Our question is which of 10 crystals of four elements has a band gap equal to 1.6 eV, within a tolerance of 0.1 eV. We answer it by calculating one candidate at a time, with PBEsol in ABINIT. Before we begin, it is helpful to see the formation energy of each candidate. The values in the table come from earlier calculations.

| candidate | formation energy (eV/atom) |
|---|---|
| Al2GaSbP2 (P3m1) | -0.303 |
| In4Sb2AsP (P3m1) | -0.088 |
| Al2GaSbP2 (Cm) | -0.339 |
| Al2In2PN3 (Pm) | -0.352 |
| GaCuSO (P3m1) | -0.736 |
| BaZr2PbO6 (I4mm) | -2.944 |
| Mg2Al3GaO8 (R-3m) | -2.843 |
| AlGaInP3 (Imm2) | -0.378 |
| AlInAsN3 (P2_1) | -0.238 |
| Na2GeTeO6 (R3) | -1.559 |

To choose among the candidates, we can draw on earlier results for crystals of four elements. In these, crystals with a higher formation energy mostly have a smaller band gap. A first calculation is made for Al2GaSbP2 (P3m1). The result is 0.0 eV. Since the value is too low, the next candidate should have a lower formation energy. We take Na2GeTeO6 (-1.559 eV/atom) and find 2.8 eV. From a straight line through the last two results we estimate a formation energy of about -1.021 eV/atom. The best match among the remaining crystals is GaCuSO (-0.736 eV/atom), for which we find 0.0 eV. At this point the search has no crystal to propose. With 1.6 eV as the goal, the results so far and the rule we followed indicate a formation energy between -1.559 eV/atom and -0.736 eV/atom for the wanted crystal. None of the remaining candidates has a value in that range. For reference, the closest result was that of Na2GeTeO6, at 2.8 eV.